The question here is at which strain along [1-100] under uniaxial stress the density of W2Se3S (P3m1) reaches 8.918 g/cm³, within 0.006 g/cm³, and we answer it with r2SCAN+D3(BJ) calculations in VASP. Because runs can only be done at -0.75, 0, +0.75 and +1.5 %, the question has to be settled at one of these settings.

At +0.75 %, the first calculation yields 8.832 g/cm³. Our current value is too low. Physics points the way here: stretching a crystal usually lowers its density. Following that, we moved to 0 % and obtained 8.873 g/cm³. Drawing a straight line through the last two results puts the target near −0.82 %, so we run at −0.75 %, the closest setting available, and get 8.916 g/cm³. This lies within the tolerance of the target, so the search ends here, after three runs.